Which of 10 sheets that contain indium has an ionisation energy of 5.2 eV within 0.1 eV? Candidates calculated in turn with PBE using GPAW 26.7.0.

Mean nearest-neighbour distance for each candidate, from earlier calculations:

| candidate | mean nearest-neighbour distance (Å) |
|---|---|
| InTeI | 2.78 |
| In2SeS | 2.61 |
| Ga3In3Te2Se4 | 2.59 |
| NbInS4 | 2.50 |
| In2TeSe | 2.77 |
| InCl | 2.85 |
| In2PBr | 2.68 |
| GaIn3Se4 | 2.61 |
| InI | 3.24 |
| GaInSeS | 2.53 |

Previous results for sheets that contain indium: larger mean nearest-neighbour distance, mostly lower ionisation energy. Used to order the candidates.

Began with InTeI, which gives 6.2 eV. Above target. The next candidate, InI, has a larger mean nearest-neighbour distance of 3.24 Å and returns 4.9 eV. Below target, so smaller mean nearest-neighbour distance next: InCl, mean nearest-neighbour distance 2.85 Å, gives 5.2 eV. That meets the target of 5.2 eV, so this crystal is the one looked for. Stopped after three runs.